Calculations with PBEsol in GPAW 26.7.0 are used to identify the share of Te replaced by Se that brings the mean nearest-neighbour distance of WMoTe4 (single layer) to 2.7000 Å, within 0.0090 Å. Calculations can be performed only at the following settings: 0, 37.5, 50, 75 and 100 %.

The starting point is 75 %, which gives 2.5495 Å.

As the value is too low and the direction of change is not yet known, a second run at 37.5 % is performed, with a result of 2.5954 Å.

Since the previous change was in the right direction but too small, the setting is advanced to 0 %, where the result is 2.7024 Å.

The target is thereby reached within the tolerance, and the search closes after three runs.

The exact target of 2.7000 Å would, according to interpolation between the runs, be attained at about 0.8 %.